## Search over share of Zn replaced by Mg for a target lattice parameter a in Zn3HgTe2S2 (Cm)

At which share of Zn replaced by Mg does the lattice parameter a of Zn3HgTe2S2 (Cm) come to 4.2606 Å, within 0.0100 Å? PBEsol calculations in VASP were used to find out. Runs were restricted to 0, 16.7, 66.7, 83.3 and 100 %.

At 0 %, the initial run yielded 4.1029 Å. The initial setting was at one end of the range, and the result was too low. All remaining candidates lay on one side of it. The next run used 16.7 % and gave 4.1386 Å.

A straight line through the last two runs reached the target at about 74 %. The nearest available setting was 66.7 %, which gave 4.2259 Å. A linear estimate from the last two results put the target at about 87 %. The run was made at 83.3 %, the closest setting, and gave 4.2663 Å. The result met the target of 4.2606 Å within the tolerance, so no further runs were made.